A Fermi velocity of 4.771 ×10⁵ m/s, within 0.300 ×10⁵ m/s, is sought among 13 crystals of space group C2/m, calculating the candidates one by one with PBE in VASP.

The volume per atom of each candidate, known from earlier calculations, is listed below.

```
candidate,volume per atom (Å³)
CoNi2Pt,12.3
FePt3,14.9
GaInSb2,26.1
Te,33.0
S,20.3
FeAu3,16.7
NiCu2Pt,12.7
Hg2PdPt,18.7
AlSn,23.3
In2PdPt,18.8
Al3Ir,14.8
Al3Cu,15.2
FePd3,14.7
```

Earlier results for crystals of space group C2/m show that those with a larger volume per atom mostly have a higher Fermi velocity. The choice of candidate follows this rule. First, Al3Ir is calculated, giving 5.775 ×10⁵ m/s. Since the result is too high, NiCu2Pt is taken next, with its smaller volume per atom of 12.7 Å³. It gives 4.633 ×10⁵ m/s. This crystal is therefore the one sought, found after two runs.